Cd6SeS5 (P3m1): biaxial strain in the (10-10) plane required for a given volume per atom

The question was at which biaxial strain in the (10-10) plane the volume per atom of Cd6SeS5 (P3m1) would be 25.127 Å³, with a tolerance of 0.060 Å³. It was answered by runs with Stillinger-Weber in LAMMPS. The available settings were limited to -0.8, 0, +0.8 and +1.6 %, and no runs were made at other values.

At 0 %, the starting point, the result was 25.293 Å³.

It was known that stretching a crystal usually gives it more volume. As the value was too high, -0.8 % was chosen next, and it gave 25.004 Å³. The search ended without a matching setting. Between -0.8 % and 0 %, which were adjacent, the results bracketed 25.127 Å³ without either lying within the tolerance. The nearest value, 25.004 Å³, belonged to -0.8 %. A straight line through both results crossed 25.127 Å³ near -0.46 %.